The question here is at which biaxial strain in the (001) plane the density of BaSn2PbO6 (P4/mmm) reaches 7.65 g/cm³, within 0.02 g/cm³, and calculations with PBE in VASP are used to answer it. The calculations, however, can be carried out only at the settings -1.6, -0.8, 0, +0.8 and +1.6 %, and the answer must therefore be sought among these values.

The first run, at +0.8 %, gives 7.75 g/cm³. It is known that stretching a crystal usually lowers its density. With the current value too high, this fixes the side on which the search must continue, and the run with +1.6 % returned 7.66 g/cm³. With this value inside the tolerance, the search comes to an end.